Of 12 crystals that contain lithium, I want the one whose maximum zone-centre phonon frequency without LO shift is 702.01 cm⁻¹, within 20.00 cm⁻¹. Calculations with r2SCAN+D4 in the unnamed code are done for one candidate at a time. For each candidate, the table below lists the mean nearest-neighbour distance from earlier calculations.

| candidate | mean nearest-neighbour distance (Å) |
|---|---|
| Li3N (P6/mmm) | 2.00 |
| LiH2N (I-4) | 1.28 |
| Li4PH (I4_1/a) | 1.99 |
| LiAlSe2 (I-42d) | 2.43 |
| LiGaSe2 (I-42d) | 2.44 |
| LiMg2InS4 (I-42m) | 2.44 |
| Li4AsH (I4_1/a) | 1.99 |
| Li2O (antifluorite) | 1.97 |
| Li3SI (R3) | 2.52 |
| LiInSe2 (I-42d) | 2.55 |
| LiAlS2 (P6_3/mmc) | 2.29 |
| Li4HN (I4_1/a) | 1.93 |

For crystals that contain lithium, those whose mean nearest-neighbour distance is larger have mostly had a maximum zone-centre phonon frequency without LO shift that is lower, according to earlier results. That guides which candidate comes next.

LiMg2InS4 is calculated first and gives 375.87 cm⁻¹. Below target. The next choice is LiAlS2, with a smaller mean nearest-neighbour distance of 2.29 Å, giving 681.82 cm⁻¹. Since the value is too low, a smaller mean nearest-neighbour distance is needed. Li3N has 2.00 Å and gives 691.00 cm⁻¹. That matches the target of 702.01 cm⁻¹, and the search stops after three runs.